For MgZn3Te4 (I-42m), the share of Zn replaced by Hg is sought at which the formation energy comes to -0.41 eV/atom (within 0.01 eV/atom). The runs use PBEsol in Quantum ESPRESSO. Only the settings 0, 33.3, 66.7 and 100 % are available for runs.

Starting at 0 %, the result is -0.49 eV/atom. An extreme setting was tried first, and its value is too low. The search therefore moves to the remaining side, starting with 66.7 %, which yields -0.35 eV/atom. By a straight line through the last two points, the target lies at about 38 %. 33.3 % is nearest and gives -0.41 eV/atom. That is within the tolerance. The search stops here, after three runs.